Target: an ionisation energy of 4.539 eV, within 0.080 eV, among 9 single layers. Candidates are calculated one at a time with HSE03 in VASP 6.6.1. All crystal structures come from a prior relaxation with rev-vdW-DF2. Previously calculated band gaps of the candidates are as follows.

```
candidate	band gap (eV)
BN	5.42
GeSe	1.44
GeBi2Te4	1.27
GeS	2.16
BAs	1.07
ZrSn2Se6	0.77
Ge2TeSe	0.80
Sn2TeSe	0.58
Sc2Ge2S5	1.35
```

Earlier results for single layers show that those with a larger band gap mostly have a higher ionisation energy. This guides the choice of candidates.

Candidate 1, GeS: ionisation energy 5.284 eV. Above target. Ge2TeSe, whose band gap is smaller at 0.80 eV, gives 4.389 eV. From a straight line through the last two points, the target corresponds to a band gap of about 1.03 eV. BAs, at 1.07 eV, comes nearest among those left and yields 5.133 eV. The search ended without a match. The results so far and the search rule place the wanted band gap between 0.80 eV and 1.07 eV. No untried candidate falls in that range. The closest result was for Ge2TeSe, at 4.389 eV.